## Looking among crystals of space group I-4m2 for a set elastic constant C44

Which of 9 crystals of space group I-4m2 has an elastic constant C44 of 84 GPa, to within 2 GPa? The elastic constant C44 is calculated with r2SCAN in VASP, one candidate at a time. Earlier calculations give the mean nearest-neighbour distance of each candidate, as listed below.

```
candidate,mean nearest-neighbour distance (Å)
In3As2P,2.6063
ZrSiGeSnO8,1.7597
Al3As2P,2.4193
AlIn4As5,2.5920
Mg4CdSe3S2,2.5148
Ga3As2P,2.4131
Ga2InAs3,2.4956
In3As2N,2.4384
ScAl2N3,1.9419
```

Earlier results for crystals of space group I-4m2 show that those with a larger mean nearest-neighbour distance mostly have a lower elastic constant C44. This guides the choice here, though the rule is drawn from crystals of space group I-4m2 only.

First candidate: Mg4CdSe3S2. It gives 27 GPa.

The result falls short. Choosing a smaller mean nearest-neighbour distance leads to ZrSiGeSnO8 (1.7597 Å), which gives 91 GPa.

A straight line through the two latest results meets the target at a mean nearest-neighbour distance of about 1.8423 Å. ScAl2N3 (1.9419 Å) is the nearest still untried, and it gives 85 GPa.

Having found the crystal that meets the target, the search stops after three runs.